This report covers a search for the strain along [010] under uniaxial stress that gives Sc6AlInN8 (P2/m) a transverse strain of 0.10 % within 0.02 %, based on PBE calculations in VASP 6.6.1. No settings other than -1, -0.5, +0.5 and +1 % can be run.

Starting at +0.5 %, the result is −0.10 %. Status: the value is too low. It is known that a crystal that is stretched in one direction usually shrinks across it. Setting −1 % lies on the side this indicates, and its result is 0.21 %. A straight line through the two latest points meets the target near −0.47 %, so −0.5 % is chosen. Result: 0.10 %. This is within tolerance of the target, and the search ends.